Width of the top valence band of Mg2Sn (Fm-3m) as a function of pressure

r2SCAN calculations in the unnamed code locate the pressure that gives Mg2Sn (Fm-3m) a width of the top valence band of 2.81 eV, within 0.02 eV. We can run calculations only at -2, -1, 0, 0.9, 2.1, 4.5, 9, 15 and 22.5 GPa.

Starting at 4.5 GPa, the result is 2.99 eV.

With the value too high and only one run done, we test 0.9 GPa to find the direction. It returns 2.82 eV. The result lies within the tolerance, which ends the search after two runs.